Which of 12 crystals of space group F-43m has a density of 8.1 g/cm³, within 0.3 g/cm³? I calculated the density with MACE-MPA-0 in MACE 0.3.16, one candidate at a time.

I already had the mean atomic mass for each candidate, as given below.

| candidate | mean atomic mass (u) |
|---|---|
| TiAlIrRu | 92.03 |
| CdZnS2 | 60.48 |
| MnNiRuGe | 71.83 |
| ZnGa4CdO8 | 41.76 |
| LiAlPtSn | 86.93 |
| Mg4TiSnO8 | 27.98 |
| InCuAgPd | 98.16 |
| Cr4InCuS8 | 45.92 |
| ZrHfSnPbO6 | 69.16 |
| CaAu5 | 170.82 |
| KLaHfPbO6 | 65.97 |
| Ta4GaTe4Se4 | 124.60 |

Among crystals of space group F-43m, earlier results show that those with a higher mean atomic mass mostly have a higher density. I used this to guide the choice.

My first calculation was for ZnGa4CdO8. The result is 6.1 g/cm³.

Too low, so I looked for a higher mean atomic mass and took KLaHfPbO6 (65.97 u). The result is 7.4 g/cm³.

A straight line through the last two results puts the target at a mean atomic mass of about 79.01 u. Of the remaining candidates, MnNiRuGe comes nearest, at 71.83 u. It gives 9.1 g/cm³.

The result lies above the target, so the next candidate was ZrHfSnPbO6, with a lower mean atomic mass of 69.16 u. Its result is 7.9 g/cm³.

I therefore take this crystal as the answer to the search, after four runs in total.